Search among crystals of three elements for a crystal with the wanted elastic constant C12

The question is which of 11 crystals of three elements has an elastic constant C12 of 88 GPa, to within 8 GPa. The elastic constant C12 is calculated for one candidate at a time with MACE-MPA-0 in MACE 0.3.16. Earlier calculations give the following values of volume per atom for the candidates.

```
candidate          volume per atom (Å³)
MnSnSe3 (R3)                      24.85
GdCdHg (P6_3/mmc)                 25.04
Nb3CN2 (P-6m2)                    11.19
V3Al3N8 (P-6)                     12.84
Li2AgSb (Heusler)                 17.59
Cu6PbSb (P4/mmm)                  15.10
W2TeO9 (P-3m1)                    14.20
CoWGe (P3_112)                    13.38
FeNi2Ru (Heusler)                 12.36
HfNiPb5 (P4/mmm)                  26.07
ZnCdO2 (P-6m2)                    14.17
```

As a guide: in earlier results for crystals of three elements, a larger volume per atom usually came with a lower elastic constant C12.

The calculation for MnSnSe3, the first candidate, gives 25 GPa. As the result is below the target, the next candidate should have a smaller volume per atom. Li2AgSb, at 17.59 Å³, comes out at 47 GPa. Too low. Moving to a smaller volume per atom, we try Cu6PbSb (15.10 Å³), which gives 76 GPa. On a straight line through the last two results, the target would lie at a volume per atom of roughly 14.07 Å³. Among the remaining candidates ZnCdO2 comes closest, with 14.17 Å³. It gives 124 GPa. By a linear estimate the target sits at a volume per atom of about 14.87 Å³, so the next candidate is W2TeO9, with 14.20 Å³, the nearest of those left. Result: 83 GPa. That matches the target of 88 GPa. Search closed after five runs.